### Finding a wanted longitudinal speed of sound among crystals of three elements

We search 11 crystals of three elements for a longitudinal speed of sound of 4.455 km/s within 0.200 km/s, computing one candidate at a time with PET-OMAD-S in UPET 0.3.1.

The following table shows, for each candidate, the mean nearest-neighbour distance that earlier calculations report.

<table>
<tr><th>candidate</th><th>mean nearest-neighbour distance (Å)</th></tr>
<tr><td>ZrNb7N8 (C2/m)</td><td>2.17</td></tr>
<tr><td>Ba3Zn2Cd (P-3m1)</td><td>3.49</td></tr>
<tr><td>BaIF (P4/nmm)</td><td>2.97</td></tr>
<tr><td>NaIO4 (I4_1/a)</td><td>1.95</td></tr>
<tr><td>LuZnSn (half-Heusler)</td><td>2.80</td></tr>
<tr><td>Nb2SiN (P4/mmm)</td><td>2.38</td></tr>
<tr><td>YRu3B2 (P6/mmm)</td><td>2.31</td></tr>
<tr><td>InSbS2 (R-3m)</td><td>2.83</td></tr>
<tr><td>Ti2SiC (Imm2)</td><td>2.12</td></tr>
<tr><td>Ga3Sb2P (Imm2)</td><td>2.46</td></tr>
<tr><td>BaPbF4 (P4/mmm)</td><td>2.59</td></tr>
</table>

We pick candidates with a simple rule that holds for crystals of three elements: a larger mean nearest-neighbour distance usually comes with a lower longitudinal speed of sound. First you compute Ba3Zn2Cd and get 2.779 km/s. The value is too low. Next is BaIF, whose mean nearest-neighbour distance of 2.97 Å is smaller, and the result is 2.884 km/s. The result lies below the target. You move to a smaller mean nearest-neighbour distance and pick BaPbF4 (2.59 Å), which yields 3.698 km/s. A straight line through the two latest results reaches the target at a mean nearest-neighbour distance of about 2.24 Å. The best match left is YRu3B2 (2.31 Å), and it yields 6.314 km/s. From a linear estimate, the target sits at a mean nearest-neighbour distance of about 2.51 Å. Ga3Sb2P, with 2.46 Å, is the nearest candidate left and gives 4.334 km/s. The value is close enough to 4.455 km/s, so this crystal is the answer.